This section seeks, among 9 crystals of space group Pm that contain phosphorus, a crystal whose density equals 2.9 g/cm³ to within 0.1 g/cm³, with each candidate calculated in turn using GFN1-xTB as implemented in tblite. The search can draw on the mean atomic mass, known for every candidate and set out in the table below.

```
candidate     mean atomic mass (u)
Al5GaAs2P4                   39.86
Al8As3P5                     37.22
Al2Ga2SbAsP2                 56.51
Al3GaAs3P                    50.80
AlGa2InAsP3                  56.14
AuB3P3                       46.05
In6AsP5                      76.56
Ga8As3P5                     58.59
In8As3P5                     81.14
```

The choice of candidates is guided by earlier results for crystals of space group Pm that contain phosphorus, in which the density is mostly higher where the mean atomic mass is higher. The first crystal calculated is In8As3P5, which gives 5.0 g/cm³. Because the value exceeds the target, Al8As3P5 is tried next, since its mean atomic mass of 37.22 u is lower. It returns 2.9 g/cm³. This is accordingly the crystal that the search set out to find.